Runs with PBE in Quantum ESPRESSO 7.5 search for the biaxial strain in the (0001) plane that brings the minimum direct gap of Ge2SnN4 (R3m) to 0.410 eV, within 0.020 eV. The available settings are 0, +0.8, +1.6 and +2.4 %, and nothing in between can be run.

Starting at 0 % yields 0.746 eV.

Already at an end of the range, the first run gave a value that is too high. That leaves settings on one side only. Next is +0.8 %, which gives 0.646 eV.

The last two results, joined by a straight line, point to about +2.69 %. At +2.4 %, the closest setting, the value is 0.402 eV.

Here the search ends, since the result is within the tolerance.